The question is at which strain along [001] under uniaxial stress the mean nearest-neighbour distance of Al5Cu3 (Pmm2) reaches 2.609 Å, within 0.002 Å. I answer it with PET-OMat-S calculations in UPET. I can run the calculations only at the following settings: -2.25, -1.5, -0.75 and 0 %.

The first run, at −2.25 %, gives 2.566 Å.

The result so far is too low. Since stretching a crystal usually moves its atoms apart, I move to −1.5 %, which gives 2.584 Å.

From a straight line through the last two results, I expect the target near −0.46 %. At −0.75 %, the nearest setting I can use, the result is 2.601 Å.

Moving in the same direction, I run next at 0 % and obtain 2.613 Å.

The search ends without a match. Neighbouring settings −0.75 % and 0 % bracket the target of 2.609 Å, yet both results stay outside the tolerance. I record 0 % as the closest, with 2.613 Å, and note that linear interpolation puts the target at about −0.25 %.